## Pressure as a control on the lattice parameter b of NiPtSiGe (Pm)

Goal: a lattice parameter b of 3.462 Å for NiPtSiGe (Pm), within 0.002 Å, by choice of pressure. The runs are done with PBEsol in Quantum ESPRESSO. The calculations can be set up for the following settings and no others: 0, 2.5, 5 and 7.5 GPa.

The search begins at 0 GPa, with a result of 3.490 Å. It is known that pressure usually shortens the lattice parameters. The value so far is too high, so the next run uses 5 GPa, with a result of 3.461 Å.

This meets the target of 3.462 Å within the tolerance, and the search stops. The exact value 3.462 Å would lie at about 4.83 GPa, interpolating between the runs.